Finding the thickness of a film with (010) faces that gives BaSr (Cmmm) the wanted work function

The task is to find the thickness of a film with (010) faces that brings the work function of BaSr (Cmmm) to 2.40 eV, within 0.01 eV, using revPBE+D3(BJ) in CP2K 2026.2. Just so it's clear where the structures come from, they had been relaxed with PBEsol beforehand, not with the method used for these values. Our options for the calculation are 6.7, 10.1, 13.4 and 16.8 Å. Any answer has to be one of these.

The first run, at 10.1 Å, gives 2.45 eV. Higher than we want. A single run can't show the direction, so we take 16.8 Å next and get 2.48 eV. The last step moved away from the target, so now we try 6.7 Å, on the opposite side. It gives 2.40 eV. That is within the tolerance, so we stop.